Consider TiTa2NbN4 (P2/m). Calculations with r2SCAN in VASP are used to find the pressure at which its lattice parameter c equals 5.346 Å, to within 0.002 Å. We are restricted to the settings 0, 1.5, 3 and 6 GPa, and no other runs can be performed.

The first run, at 3 GPa, gives 5.362 Å. At this stage the value is too high. It is known that pressure usually shortens the lattice parameters, and so the setting 6 GPa should bring the value closer to the target. The run gives 5.346 Å. This is within the tolerance of the target, so the search ends here.